### Pressure and the band gap of In2SeS (P3m1)

Problem: determine the pressure that gives In2SeS (P3m1) a band gap of 0.725 eV ± 0.010 eV. Method: RPBE+D3, as run in GPAW. Before these calculations, the structures had been relaxed with a different method, PBE+D3(BJ). Only the settings 0, 1.5, 3 and 4.5 GPa can be computed.

At 1.5 GPa, the starting point, the result is 0.649 eV. The target is higher than this. A second run, at 4.5 GPa, is needed to see in which direction to proceed, and it gives 0.816 eV. The last two results, joined by a straight line, meet the target at about 2.9 GPa. At 3 GPa, the available setting closest to this, the result is 0.730 eV. This agrees with the target of 0.725 eV to within the tolerance, which ends the search after three runs.